At which biaxial strain in the (001) plane does the minimum direct gap of Al2O3 (C2/m) come to 4.983 eV, within 0.030 eV? We find out with LDA in GPAW 26.7.0. The crystal structures come from an earlier relaxation with PBEsol. The runs exist for -1.6, -0.8, 0, +0.8 and +1.6 %, and for no other settings.

Run one uses +1.6 % and yields 4.562 eV. With the first run placed at the extreme end of the range and its result too low, the search could only move in one direction. +0.8 % was therefore tried next, giving 4.715 eV.

Fit a straight line to the last two points. It predicts the target at about -0.60 %. At -0.8 %, the nearest setting, we obtain 4.980 eV. That is close enough to 4.983 eV, and we stop here after three runs.